The task here is to find the pressure at which the Young's modulus of LiBr (rock salt) comes to 117.64 GPa, within 4.00 GPa. We answer it by calculation with PBEsol in Quantum ESPRESSO. For this question the available settings are 0, 5, 10 and 15 GPa, and the answer must be drawn from among them.

The first run, at 0 GPa, gives 46.84 GPa. Because the opening run used a setting at the end of the range and fell short, every remaining candidate lies on a single side of it. We take 5 GPa next and obtain 73.05 GPa. By a linear estimate from the two latest runs the target lies at about 13.5 GPa, so the next run is made at 15 GPa, the nearest setting available. It gives 117.26 GPa. With this result inside the tolerance, the search is complete. It took three runs.